# Screening crystals that contain iridium by density

Which of 14 crystals that contain iridium has a density of 9.918 g/cm³, within 0.400 g/cm³? To find out, I calculated the density of the candidates one at a time with PBE in VASP.

The known values of mean atomic mass for the candidates are these:

```json
[
  {"candidate": "IrRuSi3", "structure": "P6mm", "mean atomic mass (u)": 75.5},
  {"candidate": "Rh5Ir", "structure": "P-6m2", "mean atomic mass (u)": 117.8},
  {"candidate": "PtIrSi4", "structure": "F-43m", "mean atomic mass (u)": 83.3},
  {"candidate": "SrHgIr3", "structure": "cubic perovskite", "mean atomic mass (u)": 173.0},
  {"candidate": "Al3GaIr", "structure": "P3m1", "mean atomic mass (u)": 68.6},
  {"candidate": "Ir3Sn", "structure": "R-3m", "mean atomic mass (u)": 173.8},
  {"candidate": "IrF2", "structure": "rutile", "mean atomic mass (u)": 76.7},
  {"candidate": "PdIrSi4", "structure": "P4/mmm", "mean atomic mass (u)": 68.5},
  {"candidate": "Zn2Ir", "structure": "antifluorite", "mean atomic mass (u)": 107.7},
  {"candidate": "Pt3Ir4", "structure": "P-3m1", "mean atomic mass (u)": 193.4},
  {"candidate": "RbIr", "structure": "Cmcm", "mean atomic mass (u)": 138.8},
  {"candidate": "FeIr2", "structure": "fluorite", "mean atomic mass (u)": 146.8},
  {"candidate": "BeIr", "structure": "rock salt", "mean atomic mass (u)": 100.6},
  {"candidate": "NaIr2", "structure": "P4_2/nmc", "mean atomic mass (u)": 135.8}
]
```

The search was guided by a trend seen in earlier results for crystals that contain iridium, namely that a higher mean atomic mass mostly comes with a higher density.

The search began with IrF2, which gave 9.377 g/cm³. To bring the value up, the next crystal needed a higher mean atomic mass. I took PtIrSi4, with 83.3 u, and the result was 9.717 g/cm³. This is the crystal I was looking for, so the search ends here.